Among 9 crystals that contain indium, one with a phonon-limited resistivity at 300 K of 37.4 μΩ cm within 1.0 μΩ cm is sought. Each candidate is calculated separately using r2SCAN in the unnamed code. Values of the Drude plasma energy from earlier calculations are available for the candidates and are summarised below.

| candidate | Drude plasma energy (eV) |
|---|---|
| ScInCu2 (Heusler) | 4.973 |
| TiIn (Pmma) | 3.538 |
| In3NiPd (P3m1) | 5.399 |
| InTe (rock salt) | 6.617 |
| In3Ni2 (P-3m1) | 5.162 |
| In3Ni2Au (Cmmm) | 5.205 |
| InAg3 (I4/mmm) | 8.732 |
| In2Ni3Sn (P6/mmm) | 5.084 |
| V5In (Cmmm) | 3.160 |

Among crystals that contain indium, a higher Drude plasma energy has mostly gone together with a lower phonon-limited resistivity at 300 K in earlier results, and the choice was made accordingly.

1. Starting with InAg3, the calculated phonon-limited resistivity at 300 K is 5.3 μΩ cm.
2. Because the result is too low, In3NiPd is calculated next, as its Drude plasma energy of 5.399 eV is lower. It gives 8.1 μΩ cm.
3. Since the value is too low, the next candidate should have a lower Drude plasma energy. V5In (3.160 eV) is chosen and gives 55.6 μΩ cm.
4. A straight line through the last two results puts the target at a Drude plasma energy of about 4.018 eV. Of the candidates left, TiIn comes nearest, with 3.538 eV, and it gives 37.4 μΩ cm.

This is the crystal being searched for, and the search ends after four runs.